For CoSi2 (fluorite), the strain along [111] under uniaxial stress giving a Fermi velocity of 7.291 ×10⁵ m/s, with a tolerance of 0.020 ×10⁵ m/s, was searched for. The calculations were carried out at the LDA (VWN) level using FLEUR. The calculations were based on structures relaxed in advance with PBE. No runs can be carried out except at 0, +1, +2 and +3 %.

The first run, at 0 %, gave 7.383 ×10⁵ m/s.
A value above the target was obtained in the first run, which used a setting at one end of the range. The search is therefore continued on the one remaining side, with +2 %. The result is 7.175 ×10⁵ m/s.
The last two results, joined by a straight line, place the target at about +0.9 %. At +1 %, the nearest setting available, 7.285 ×10⁵ m/s was obtained.
This lies within the tolerance, and the search is ended.